## Which biaxial strain in the (001) plane brings the minimum optical phonon frequency of ZnF2 (rutile) to a set value?

At which biaxial strain in the (001) plane does the minimum optical phonon frequency of ZnF2 (rutile) reach 69.59 cm⁻¹, within 1.00 cm⁻¹? You answer this with PBE calculations in VASP. You can run the calculation only at 0, +0.8, +1.6 and +2.4 %.

The first run, at 0 %, gives 64.47 cm⁻¹. The first value is too low, and the setting behind it already lies at the edge of the range. The remaining candidates all lie on one side, and +0.8 % comes next. It yields 68.89 cm⁻¹. The value is within the tolerance, and the search ends after two runs.